The aim of this search is to find the share of Cl replaced by Br at which the mean nearest-neighbour distance of NaCl (rock salt) reaches 2.891 Å, within 0.008 Å. The question is answered with PBEsol calculations in Quantum ESPRESSO 7.5. The calculations are possible at the settings 0, 25, 50, 75 and 100 % and at no others.

The initial run is made at 25 % and gives 2.851 Å.

The value lies below the target. Since one run alone does not indicate the direction to take, a second calculation is done at 0 %, which gives 2.805 Å.

A linear estimate from the last two points puts the target at roughly 47 %. The next run is therefore made at 50 %, the nearest available setting, and gives 2.890 Å.

With this result the target of 2.891 Å is met within the tolerance, and the search ends.

The following table gathers the runs described above and gives them in the order in which they were done.

| share replaced (%) | mean nearest-neighbour distance (Å) |
|---|---|
| 25 | 2.851 |
| 0 | 2.805 |
| 50 | 2.890 |